At which thickness of a film with (110) faces does the band gap of Mg4ZnO5 (I4/m) come to 2.371 eV, to within 0.030 eV? Calculations with PBE in CP2K are used to find out. Structures were taken from a prior relaxation with PBEsol. Settings other than 4.7, 9.4, 14.2 and 18.9 Å cannot be run.

The search starts at 14.2 Å, with a result of 2.449 eV. As the value is too high and one run gives no direction, a second calculation is performed at 18.9 Å, with the result 2.485 eV. The last step went in the wrong direction, so the next run is at 4.7 Å, on the other side. It gives 1.832 eV. Since the results at 4.7 Å and 14.2 Å bracket the target, 9.4 Å is tried next and yields 2.361 eV. This meets the target of 2.371 eV within the tolerance, and the search stops here.